The question now is which of 9 sulfur-doped crystals has a change in volume per atom of -1.12 %, to within 0.20 %. I calculate the change in volume per atom with MACE-MPA-0+D3(BJ) in MACE, one candidate at a time.

The table below lists the distance to the site's neighbours of every candidate, taken from earlier calculations.

\begin{tabular}{lrrr}
\hline
candidate & crystal structure & defect & mean distance to neighbours (Å) \\
\hline
BiSb5Te6 & P3m1 & S-doped, cell of 36 atoms & 2.7024 \\
Si2GeN4 & P2\_1/m & S-doped, cell of 28 atoms & 2.1419 \\
Sr3Al2O6 & I4/mmm & S-doped, cell of 44 atoms & 2.1964 \\
KBr & R-3m & S-doped, −2.4\% biaxial strain in the (111) plane, cell of 32 atoms & 3.0750 \\
GaIn3Se4 & P3m1 & S-doped, cell of 32 atoms & 2.5446 \\
GaCuO2 & Pna2\_1 & S-doped, cell of 32 atoms & 2.2204 \\
GaAlAs2 & R3m & S-doped, cell of 28 atoms & 2.4538 \\
SrMg2N2 & P-3m1 & S-doped, cell of 30 atoms & 2.4920 \\
Ca2Ga2O5 & Ima2 & S-doped, cell of 36 atoms & 2.2514 \\
\hline
\end{tabular}

Earlier results tell me that, for sulfur-doped crystals, the change in volume per atom mostly goes down when the distance to the site's neighbours goes up. This guides which candidate I try next.

My first choice is S-doped GaCuO2, with a result of 2.22 %. That is too high, so I turn to a crystal with a larger distance to the site's neighbours: S-doped BiSb5Te6, at 2.7024 Å. It gives -0.97 %. That meets the target -1.12 % within the tolerance, so the search ends with this crystal.